We look for the biaxial strain in the (100) plane that brings the density of CuRh2Se4 (spinel) to 7.006 g/cm³, within 0.007 g/cm³, calculating each setting with MACE-MPA-0 in MACE. The settings available for the runs are -2.25, -1.5, -0.75 and 0 %, and no others.

Run one is at 0 %. It gives 6.864 g/cm³. The value so far is too low. Since stretching a crystal usually lowers its density, we move to -0.75 %, which gives 6.912 g/cm³. Following a straight line through the two latest results, the target should lie near -2.22 %. The run at -2.25 %, the nearest setting, gives 7.010 g/cm³. The result matches the target within the tolerance, so we stop here.

For reference, here are all the runs from this search, in the order they were carried out:

```
strain (%)  density (g/cm³)
0                     6.864
-0.75                 6.912
-2.25                 7.010
```